# Tuning the mean nearest-neighbour distance of HfTiO4 (Pmmm) by strain along [010] under uniaxial stress

At which strain along [010] under uniaxial stress does the mean nearest-neighbour distance of HfTiO4 (Pmmm) reach 2.008 Å, within 0.001 Å? Calculations with PBE in VASP answer this. Calculations can be done for -1.5, -0.75, 0, +0.75 and +1.5 % and for no other setting.

We start at 0 %. The result is 2.015 Å.

The current value is too high. The next setting follows from physics, because stretching a crystal usually moves its atoms apart. We choose -1.5 %. It yields 2.008 Å. The result lies within the tolerance. No further runs are needed.